### Finding the biaxial strain in the (001) plane that gives TiSi2O6 (C2) the wanted strain normal to the plane

The task here is to find the biaxial strain in the (001) plane at which TiSi2O6 (C2) has a strain normal to the plane of 0.29 %, allowing 0.03 % either way. The calculations use PET-MAD-S 1.6+D3(BJ) in UPET. The settings at which I am able to carry out runs are -1.6, -0.8, +0.8 and +1.6 %.

I begin at -0.8 %, which gives 0.14 %. My result is too low at this point. Since a crystal that is stretched in a plane usually gets thinner across it, the next setting should be -1.6 %. It gives 0.30 %.

This is within the tolerance, so the search ends here. An interpolation between the runs suggests that exactly 0.29 % corresponds to about -1.550 %.